Selecting a crystal with a target elastic constant C11 from crystals that contain lithium

The aim is to identify, among 12 crystals that contain lithium, one with an elastic constant C11 of 244.1 GPa within 20.0 GPa, and to this end the candidates are calculated one at a time with PBE in the unnamed plane-wave code.

Previous calculations supply the mean nearest-neighbour distance of all candidates considered here, which are listed in the following table.

| candidate | mean nearest-neighbour distance (Å) |
|---|---|
| Li2MgSb (P4/mmm) | 3.02 |
| Li2TaPO6 (R3) | 1.80 |
| LiZnC12 (P6/mmm) | 1.70 |
| Li2TaNbO6 (P4/m) | 2.06 |
| LiZnPt2 (P4/mmm) | 2.60 |
| LiZnFe2As2 (P4mm) | 2.42 |
| LiPbN (P4_2/mmc) | 2.15 |
| LiHgC12 (P6/mmm) | 1.70 |
| Li4CdP2 (R-3m) | 2.49 |
| LiCdC12 (P6/mmm) | 1.70 |
| LiY6In (P-6m2) | 3.39 |
| Na4LiBr5 (I4/mmm) | 2.90 |

For crystals that contain lithium, earlier results indicate that a larger mean nearest-neighbour distance mostly comes with a lower elastic constant C11. This relation is used to direct the search.

For the first candidate, LiZnC12, the result is 593.1 GPa.

With the value too high, the next choice is LiZnPt2, which has a larger mean nearest-neighbour distance of 2.60 Å and gives 166.7 GPa.

A linear estimate based on the last two results suggests a mean nearest-neighbour distance of about 2.44 Å. Of the remaining crystals, LiZnFe2As2 (2.42 Å) lies nearest to this, and its result is 179.7 GPa.

Since this is too low, a crystal with a smaller mean nearest-neighbour distance is taken next: LiPbN, with a mean nearest-neighbour distance of 2.15 Å, which gives 100.6 GPa.

Contrary to what the rule of thumb suggests, the value for LiPbN lies further from the target, and the mean nearest-neighbour distance clearly does not account for everything. The search proceeds nonetheless. Because the value is below the target, Li2TaPO6 is tried next, since its mean nearest-neighbour distance of 1.80 Å is smaller. It returns 330.8 GPa.

The last two results, joined by a straight line, point to a mean nearest-neighbour distance of about 1.93 Å. The search therefore continues with Li2TaNbO6, whose mean nearest-neighbour distance of 2.06 Å is the closest among those left, and obtains 237.4 GPa.

With this result, the crystal in question is identified as the one that was sought, after six runs in total.